The aim is to identify, from 14 crystals that contain hafnium, a crystal whose density of states near the Fermi level equals 0.47 states/eV per atom with a tolerance of 0.02 states/eV per atom. Candidates are calculated one after another with PBE in GPAW 26.7.0. The candidates are listed below together with their volume per atom, as obtained in earlier calculations.

| candidate | structure | volume per atom (Å³) |
|---|---|---|
| ScHf3 | P6_3/mmc | 22.7 |
| ZrHfSiC | P4/mmm | 16.2 |
| HfNbCN | P3m1 | 11.5 |
| HfTa2C3 | I4/mmm | 11.6 |
| HfC | rock salt | 12.6 |
| Hf2TiCN2 | Imm2 | 11.4 |
| YHfRu2 | P4/mmm | 18.3 |
| MgHf | WC type | 22.0 |
| HfGeSnC | Pmm2 | 21.1 |
| HfVSiC | P4/mmm | 14.4 |
| HfBe5 | P6/mmm | 10.2 |
| HfTiTa2Si4 | Pmm2 | 16.3 |
| CaHfPN | R3m | 16.7 |
| ZrHfTi2N4 | P2/m | 10.8 |

Previous results for crystals that contain hafnium reveal a positive correlation: those with a larger volume per atom mostly exhibit a higher density of states near the Fermi level. This informs the order of evaluation.

The initial calculation, for MgHf, returns a density of states near the Fermi level of 0.75 states/eV per atom. The result is above the target, so HfTiTa2Si4, with a smaller volume per atom of 16.3 Å³, is calculated next and gives 0.46 states/eV per atom. This crystal therefore meets the criterion of 0.47 states/eV per atom, and the search concludes after two runs.